This search looks among 10 crystals of space group P4/mmm for a net spin moment per atom of 1.76 μB, within 0.07 μB, calculating one candidate at a time with PBE in the unnamed code. For the candidates, earlier calculations provide the density of states at the Fermi level listed here.

| candidate | DOS at the Fermi level (states/eV per atom) |
|---|---|
| Fe5Co2Pt3 | 0.8 |
| KYCr2O6 | 0.4 |
| Ba2TiRuO6 | 0.4 |
| Ba2ZrMnO6 | 0.1 |
| Fe5Co2Pd3 | 0.8 |
| Ti2GaCuO6 | 0.6 |
| CrWO6 | 0.4 |
| Fe5Co2Ni3 | 0.9 |
| RbYV2O6 | 0.3 |
| FeCoPd2 | 0.8 |

Earlier results for crystals of space group P4/mmm show that those with a higher density of states at the Fermi level mostly have a larger net spin moment per atom, and this guides the choice.

The search begins with CrWO6, which gives 0.02 μB. Too low. Next comes Fe5Co2Ni3, whose density of states at the Fermi level is higher at 0.9 states/eV per atom, and it gives 1.80 μB. At 1.80 μB, Fe5Co2Ni3 meets the target. In total, two runs were made.